### Which pressure gives Zn4TeSe2S (Pmm2) the lattice parameter b we want

Goal: find the pressure at which the lattice parameter b of Zn4TeSe2S (Pmm2) is 8.092 Å, give or take 0.007 Å. The calculations are done with WC in SIESTA 5.4.2. Only a fixed set of settings is available for runs, namely 0, 1, 2 and 4 GPa.

At 2 GPa, the first calculation gives 8.055 Å. Running 0 GPa next gives 8.130 Å. The choice of side comes from the fact that pressure usually shortens the lattice parameters, and the value before it was too low. A straight line through the last two runs reaches the target at about 1.0 GPa. The nearest available setting is 1 GPa, which gives 8.090 Å. With that, the result is inside the tolerance and no further runs are needed.